The aim here is a lattice parameter b of 7.431 Å for La3TaO7 (Cmcm), accurate to 0.010 Å, and the setting to vary is the share of La replaced by Y. All runs use MACE-MPA-0 in MACE. It is worth stating the constraint explicitly: the only settings available for runs are 0, 16.7, 66.7, 83.3 and 100 %.

A first run at 0 % yields 7.653 Å. With the first run at one end of the range and its value too high, there is only one direction left to search. 66.7 % comes next and yields 7.507 Å. Since the change went the right way but not far enough, the next run is at 100 %. It gives 7.396 Å. If we draw a straight line through the last two points, it meets the target near 89 %. We take 83.3 %, the closest setting we have, and obtain 7.459 Å. Between the neighbouring settings 83.3 % and 100 % the result passes the target of 7.431 Å, yet neither run falls within the tolerance. The best we have is 83.3 %, which gives 7.459 Å. If we interpolate linearly, the target corresponds to about 91 %.

It helps to have the runs side by side, so here they are in the order in which they were performed.

```
share replaced (%)  b (Å)
0                   7.653
66.7                7.507
100                 7.396
83.3                7.459
```